Matching a target net spin moment per atom in KMnP (P4/nmm) by varying the pressure

Which pressure gives KMnP (P4/nmm) a net spin moment per atom of 0.42 μB, within 0.01 μB? To find out, we ran LDA calculations in SIESTA at several settings. Before these calculations, all structures were relaxed with PBE. The calculations are restricted to the following settings: 0, 2, 4 and 8 GPa.

A first calculation at 0 GPa gives a value of 0.53 μB.

Since the value from the first run is too high and that run already used the end of the range, every remaining candidate lies on one side. The next candidate, 4 GPa, gives 0.42 μB.

This is within the tolerance, so 4 GPa is the answer, with a value of 0.42 μB.